Here the question is at what share of Ga replaced by Lu the formation energy of AlGa3O6 (Cm) comes to −2.9589 eV/atom within 0.0500 eV/atom, and it is answered by PBEsol calculations run in ABINIT 10.8.3. At 0, 33.3, 66.7 and 100 %, and at no other setting, runs could be performed.

The search begins at 0 %, where the result is −2.2232 eV/atom. At the outermost setting the value already exceeded the target, which leaves settings on one side only. Of these, 66.7 % is run next, with a result of −2.9333 eV/atom. With this value inside the tolerance, the search is complete.